Search for the pressure at which ScAl2InN4 (P3m1) reaches a set volume per atom

Aim: the pressure that brings the volume per atom of ScAl2InN4 (P3m1) to 12.07 Å³, within 0.03 Å³. Method: r2SCAN in the unnamed code. The set of settings I can compute is fixed to 0, 3, 6 and 9 GPa, and no other setting can be checked.

My first calculation is at 3 GPa, with a result of 12.44 Å³. The result so far is too high. Since pressure lowers the volume per atom, I move to 9 GPa, which gives 12.06 Å³.

With this the target is met, and I close the search after two runs. Interpolated between the runs, the value of exactly 12.07 Å³ lies at about 8.84 GPa.